My aim was to find a crystal among 14 crystals of four elements with a band gap of 0.456 eV, allowing a deviation of 0.100 eV. Each candidate was calculated separately with PBE in VASP 6.6.1.

For each candidate, the formation energy is known from earlier calculations, as shown in the following table.

| candidate | formation energy (eV/atom) |
|---|---|
| Li3AgB4C4 (P2/m) | −0.20 |
| ReWMoO9 (P2/m) | −1.87 |
| Be3CdTe2S2 (R3m) | −0.50 |
| MgZn3SnO6 (R3m) | −1.62 |
| LuScTa2O8 (C2) | −3.21 |
| Cd4IN6Cl (C2) | 0.49 |
| Mn6FeIrN2 (Fm-3m) | −0.14 |
| Zr2HfPb3O9 (Cmmm) | −2.49 |
| Zn2GeP2Br2 (C2) | −0.25 |
| Ca2TiSnO6 (I4/m) | −2.67 |
| RbK3Se2Br12 (P-4m2) | −1.00 |
| Zn3Hg3Sn2S8 (P3m1) | −0.34 |
| Mn2FeCuSb2 (R3m) | 0.05 |
| TaPb2BiO6 (R-3) | −1.76 |

For crystals of four elements, earlier results suggest that the band gap is mostly smaller when the formation energy is higher. I used this rule to pick candidates.

I started with Zr2HfPb3O9, which gave 2.390 eV. To bring the result down, I went to RbK3Se2Br12, which has a higher formation energy (−1.00 eV/atom). Its result was 1.687 eV. Because the result was too high, I looked for a higher formation energy and chose Mn2FeCuSb2 at 0.05 eV/atom. I got 0.000 eV. The straight line through the two most recent results meets the target at a formation energy of about −0.23 eV/atom. The nearest candidate still left was Zn2GeP2Br2 (−0.25 eV/atom), which gave 0.631 eV. Since the result was above the target, I moved to a higher formation energy and tried Mn6FeIrN2 (−0.14 eV/atom), which gave 0.000 eV. This was too low, so I chose a crystal with a lower formation energy next: Li3AgB4C4, whose formation energy is −0.20 eV/atom. It gave 0.515 eV. So this is the crystal I was searching for, and I stopped at this point.